HfSiC2 (R3m): which thickness of a film with (11-20) faces gives an ionisation energy of 4.01 eV, to within 0.01 eV? Calculations with HSE06@PBE in GPAW should answer this. These calculations use geometries relaxed earlier with PBEsol. Calculations are limited to the settings 6.6, 8.2, 9.8 and 11.5 Å.

At 6.6 Å the result is 4.20 eV.
An end setting was used first and its value is too high. Only one side is left to search, and 8.2 Å comes next, with 4.18 eV.
Not there yet, though the trend is right. The run at 11.5 Å gives 4.00 eV.
That meets the target of 4.01 eV within tolerance. No further runs needed.